Reaching a chosen lattice parameter c in In2AsP (P-4m2) by adjusting pressure

We want to find the pressure at which In2AsP (P-4m2) attains a lattice parameter c of 5.9842 Å, to within 0.0060 Å. This is done with a series of calculations using PBEsol in CP2K 2026.2. A run is possible at each of 0, 1, 2 and 4 GPa, and these are the only settings we can use.

The first run, at 4 GPa, gives 5.8947 Å. The result up to this point is too low. It is known that pressure usually shortens the lattice parameters, so the setting has to be shifted accordingly, and with 2 GPa the calculation gives 5.9492 Å. If the last two results are joined by a straight line, the target falls at about 0.7 GPa. The closest setting on offer is 1 GPa, which gives 5.9833 Å. That is within the tolerance around the target of 5.9842 Å, which brings the search to an end.